For Na3AlP2 (Ibam), we look for the biaxial strain in the (001) plane at which the volume per atom equals 19.959 Å³ within 0.060 Å³. Each run uses PET-OMat-S+D3(BJ) in UPET 0.3.1. The calculations cover only the settings -4.5, -3, -1.5 and 0 %.

At 0 %, the starting point, the calculation yields 21.109 Å³. So far the value is too high. Given that stretching a crystal usually gives it more volume, the search turns to -1.5 %, where the calculation yields 20.726 Å³. A straight line through the last two runs reaches the target at about -4.5 %. The nearest available setting is -4.5 %, and it gives 19.927 Å³. This lies within the tolerance, and the search ends after three runs.